For Ge3Sn (R3m), the thickness of a hydrogen-capped film with (11-20) faces is varied until the calculated band gap equals 0.64 eV within 0.04 eV. All runs use PBE in the unnamed code. Calculations are available only at the following settings: 6.4, 8.5, 10.6 and 12.7 Å.

The first run, at 10.6 Å, gives 0.40 eV. The result lies below the target. To establish the direction, a second run is carried out at 12.7 Å, which yields 0.21 eV. The step proved to be in the wrong direction. A run at 6.4 Å, on the opposite side, yields 0.91 eV. The results at 6.4 Å and 10.6 Å lie on either side of the target. A run at 8.5 Å, between them, gives 0.65 eV. This is within the tolerance of the target, and the search ends.